**The pressure at which NaInSe2 (R-3m) reaches a given lattice parameter c**

At what pressure does the lattice parameter c of NaInSe2 (R-3m) come to 20.694 Å, within 0.040 Å? This is answered by calculations with PBEsol, carried out in VASP. Within this data set, results can only be looked up at 0, 1, 2 and 4 GPa.

The search starts at 0 GPa, where the result is 20.906 Å. The current value is too high, and pressure usually shortens the lattice parameters. The search therefore moves to 1 GPa, which gives 20.672 Å. This meets the target of 20.694 Å within the tolerance. The search took two runs in total.